Worked exercise: using PBEsol in VASP 6.6.1, determine the pressure for which the mean nearest-neighbour distance of Li2AgSn (F-43m) equals 2.61 Å to within 0.01 Å. Runs are available at 0, 5, 10 and 20 GPa only, so the answer must be sought among these settings.

Starting at 0 GPa, the result is 2.81 Å. As the current value is too high and pressure usually brings the atoms closer together, the search moves to 5 GPa. This gives 2.74 Å. A linear estimate from the last two runs puts the target at roughly 14.3 GPa. The nearest setting we can use is 10 GPa, and there the result is 2.68 Å. A straight line through the last two runs reaches the target at about 15.8 GPa. The nearest available setting is 20 GPa, which gives 2.61 Å. This is within the tolerance, so the search stops here.